The question for this entry: which of 13 crystals of three elements has an effective electron mass of 0.190 mₑ, within 0.020 mₑ? We calculate the effective electron mass with PW91 in FLEUR MaX-R8.1, one candidate at a time. The atomic positions and cell shapes used here were obtained earlier with PBEsol.

For each candidate, the minimum direct gap is known from earlier calculations and is given in the following table.

\begin{tabular}{lrr}
\hline
candidate & structure & minimum direct gap (eV) \\
\hline
AgHF2 & R-3m & 1.6 \\
Sc4InN5 & R-3m & 1.4 \\
HfPbO3 & cubic perovskite & 2.5 \\
InBN2 & P3m1 & 0.8 \\
YAlN2 & P4/mmm & 0.5 \\
InAlN2 & P-4m2 & 1.2 \\
Ba3SeO2 & I4/mmm & 1.8 \\
CdPbSe2 & R-3m & 0.7 \\
ZnHgS2 & P3m1 & 0.5 \\
ScAl2N3 & I-4m2 & 2.5 \\
AlGa2Sb3 & I-4m2 & 0.3 \\
MgAg6Cl8 & Fm-3m & 1.1 \\
AlBN2 & P3m1 & 5.1 \\
\hline
\end{tabular}

Among crystals of three elements, a larger minimum direct gap mostly goes with a larger effective electron mass, according to earlier results. This tells us where to look first. For AlBN2, the first candidate, the effective electron mass is 0.505 mₑ. That is too high, so next we take a crystal with a smaller minimum direct gap: HfPbO3, whose minimum direct gap is 2.5 eV. It gives 0.272 mₑ. Fitting a straight line to the last two results gives an estimated minimum direct gap of 1.6 eV. AgHF2, at 1.6 eV, is the best match left. It yields 0.562 mₑ. With AgHF2 we went further from the target instead of closer. The minimum direct gap clearly does not decide everything, but we continue. To bring the value down we choose a smaller minimum direct gap: YAlN2 has 0.5 eV and gives 0.101 mₑ. A straight line through the last two results puts the target at a minimum direct gap of about 0.7 eV. Of the candidates left, CdPbSe2 comes nearest (0.7 eV), and it gives 0.195 mₑ. With 0.195 mₑ, CdPbSe2 meets the target of 0.190 mₑ, so we stop here after five runs.